Computational screening of zinc vacancies by defect formation energy

Among 11 zinc vacancies, we search for one with a defect formation energy of 5.66 eV within 0.10 eV. Candidates are computed one by one using PBEsol in SIESTA. As a starting point, the table below gives the maximum shift of a host atom of each candidate from earlier calculations.

```
candidate	crystal structure	defect	max. shift of a host atom (Å)
ZnHg3Se2S2	Pmm2	Zn vacancy, cell of 31 atoms	0.35
MgZnO2	R-3m	Zn vacancy, −3% biaxial strain in the (0001) plane, cell of 27 atoms	0.11
MgZnSe2	R3m	Zn vacancy, cell of 27 atoms	0.30
ZnBeSe2	P3m1	Zn vacancy, cell of 35 atoms	0.28
Zn3CdO4	P3m1	Zn vacancy (site 1 of 3), cell of 31 atoms	0.16
Mg3Zn5Se4S4	Pm	Zn vacancy (site 4 of 5), cell of 31 atoms	0.13
MgZn4O5	R3m	Zn vacancy (site 2 of 4), cell of 29 atoms	0.18
MgZn2O3	P3m1	Zn vacancy (site 2 of 4), cell of 35 atoms	0.21
Zn5HgSe6	Pm	Zn vacancy (site 1 of 5), cell of 23 atoms	0.31
ZnHgSe2	P3m1	Zn vacancy (site 3 of 3), cell of 35 atoms	0.22
Zn3P2S8	P-4n2	Zn vacancy (site 1 of 2), cell of 25 atoms	0.72
```

Earlier results for zinc vacancies indicate that those with a larger maximum shift of a host atom mostly have a lower defect formation energy, which is used to guide the search.

We begin with the Zn vacancy in Zn5HgSe6, obtaining 2.87 eV.

Since the value is too low, the Zn vacancy in MgZnO2 is tried next, having a smaller maximum shift of a host atom of 0.11 Å. It yields 5.64 eV.

Matching the target of 5.66 eV, this crystal is the one sought, found after two runs.